We look for the pressure at which GaCuAg5Sn (Pmm2) has a volume per atom of 16.4 Å³, within 0.1 Å³, and run PET-OMat-S calculations in UPET 0.3.1 to find it. For this question, the data set offers runs at 0, 2.5, 5 and 7.5 GPa and nowhere else.

Starting at 0 GPa, the calculation gives 17.7 Å³. The current value is too high, and pressure lowers the volume per atom. The search therefore continues with 2.5 GPa, where it finds 17.2 Å³. Drawing a straight line through the last two results, we expect the target at about 6.5 GPa. The run at 7.5 GPa, the nearest option, yields 16.4 Å³. This value falls within the tolerance of the target, so the search ends here after three runs.